## Which of the crystals of space group P4/mmm has the required density

Which of 10 crystals of space group P4/mmm has a density of 2.325 g/cm³, within 0.200 g/cm³? We calculated the density for one candidate at a time with PBE+D4 in CP2K 2026.2.

Each candidate's mean atomic mass, already known, is given below.

| candidate | mean atomic mass (u) |
|---|---|
| CuSe3 | 75 |
| Na4SrTe2F2 | 53 |
| AuSe3 | 108 |
| K2NaBiF6 | 42 |
| AgSe3 | 86 |
| Rb2IBr | 94 |
| CaF2 | 26 |
| CaLiO2 | 20 |
| RbKBr2 | 71 |
| K2BrCl | 48 |

Among earlier results for crystals of space group P4/mmm, those with a higher mean atomic mass mostly have a higher density, which guides the choice here.

We began with Rb2IBr, which gives 3.953 g/cm³.

The result is above the target, so we moved to RbKBr2, whose mean atomic mass is lower at 71 u. It gives 2.998 g/cm³.

A straight line through the last two results puts the target at a mean atomic mass of about 55 u. Of those left, Na4SrTe2F2 comes nearest (53 u), and it gives 2.802 g/cm³.

That is too high, so next is a crystal with a lower mean atomic mass: K2BrCl, at 48 u. It gives 2.371 g/cm³.

That identifies the crystal sought, and no further candidates are needed.